At which biaxial strain in the (001) plane does Al4N3F3 (C2) have an effective hole mass of 1.932 mₑ, within 0.020 mₑ? To be answered by r2SCAN calculations in VASP 6.6.1. Runs are available only at -2, -1, 0, +1 and +2 %.

Start at −2 %. Result: 1.812 mₑ.

Result of the first run is below the target. That run already sat at the limit of the range, so the search can only move one way. −1 % gives 1.945 mₑ. That meets the tolerance. No further runs needed.